Goal: a work function of 2.721 eV (tolerance 0.090 eV) among 9 films with (11-20) faces that contain lanthanum. Method: PBEsol in the unnamed plane-wave code, one candidate per run.

The table below gives the mean nearest-neighbour distance of each candidate, taken from earlier calculations.

| candidate | crystal structure | film | mean nearest-neighbour distance (Å) |
|---|---|---|---|
| LaCeAsN(11-20) | – | 8 Å, La at the surface | 2.462 |
| LaCoO3(11-20) | R-3c | 10.8 Å | 1.973 |
| LaAlSi2(11-20) | P-3m1 | 10.4 Å | 2.597 |
| La2Al2I(11-20) | P6_3/mmc | 4.4 Å | 2.927 |
| ThLa2Cd6(11-20) | – | 8 Å, La at the surface | 3.026 |
| SrLa(11-20) | WC type | 7.7 Å | 3.535 |
| La2Lu3Sc(11-20) | – | 11 Å, Sc at the surface | 3.338 |
| LaYAl6(11-20) | P-6m2 | 16.1 Å | 2.827 |
| La2CoCuO6(11-20) | R-3 | 8.2 Å | 1.959 |

Earlier results for films with (11-20) faces that contain lanthanum link the two properties: a larger mean nearest-neighbour distance mostly means a smaller work function. I pick the candidate accordingly.

Starting candidate: LaAlSi2(11-20), result 3.682 eV.

Since the value exceeds the target, I took ThLa2Cd6(11-20), whose mean nearest-neighbour distance is larger at 3.026 Å. The result was 3.689 eV.

Contrary to the rule of thumb, ThLa2Cd6(11-20) lies further from the target. The mean nearest-neighbour distance is evidently not all that counts, and I went on with further candidates. To bring the value down, I picked SrLa(11-20), with a larger mean nearest-neighbour distance (3.535 Å), and got 2.659 eV.

With this result inside the tolerance, I have found the crystal, after three runs.